Which of 10 crystals of four elements has an effective hole mass of 0.674 mₑ, within 0.040 mₑ? To answer this, I calculated the effective hole mass of one candidate after another with PBE in VASP. Before these calculations, I relaxed all structures with PBEsol.

From earlier calculations, I have the following values of minimum direct gap for the candidates.

\begin{tabular}{lrr}
\hline
candidate & structure & minimum direct gap (eV) \\
\hline
CaZrAl2O6 & P4/mmm & 2.46 \\
ZrPbSeO2 & P4/mmm & 1.09 \\
BaCaMg4Bi4 & P2/m & 0.45 \\
Lu2GaInO6 & P-6m2 & 2.61 \\
MgAl4CdO8 & F-43m & 3.66 \\
Zr2HfSnS8 & I-4 & 1.15 \\
LiLu4AlS8 & F-43m & 1.27 \\
ZrTiPb2O6 & I4/m & 2.24 \\
Li2AlGaO4 & C2/m & 5.07 \\
MgZnAl4O8 & F-43m & 4.47 \\
\hline
\end{tabular}

For crystals of four elements, earlier calculations show that the effective hole mass mostly rises with the minimum direct gap: a larger minimum direct gap usually comes with a larger effective hole mass. This guided my choice. The effective hole mass of MgZnAl4O8, the first candidate, is 1.087 mₑ. To bring the result down, I turned to Lu2GaInO6, which has a smaller minimum direct gap of 2.61 eV. Its result is 1.183 mₑ. Against the rule of thumb, Lu2GaInO6 moved the result away from the target. The minimum direct gap evidently does not determine the outcome alone, and the search continued. To bring the result down, I turned to BaCaMg4Bi4, which has a smaller minimum direct gap of 0.45 eV. Its result is 0.104 mₑ. From a linear estimate based on the last two results, the target corresponds to a minimum direct gap near 1.59 eV. The closest remaining candidate is LiLu4AlS8, with 1.27 eV. Its result is 0.593 mₑ. To raise the result, I turned to ZrTiPb2O6, which has a larger minimum direct gap of 2.24 eV. Its result is 0.676 mₑ. That is within the tolerance of the target, and I stopped the search at this crystal.